**The lattice parameter c of SiC (P6_3mc) as a function of pressure, with a search for a target value**

At which pressure does the lattice parameter c of SiC (P6_3mc) reach 9.92 Å, within 0.01 Å? I answer this with PBE calculations in Quantum ESPRESSO. Only the settings 0, 5, 10 and 15 GPa can be calculated here.

I start at 0 GPa, which gives 10.12 Å.

The value so far is too high. Since pressure usually shortens the lattice parameters, I moved to 10 GPa, which gave 9.98 Å.

A linear estimate from the last two runs puts the target near 14.3 GPa, so I run at 15 GPa, the closest available setting. It gives 9.91 Å.

This is within the tolerance, so I stopped after three runs.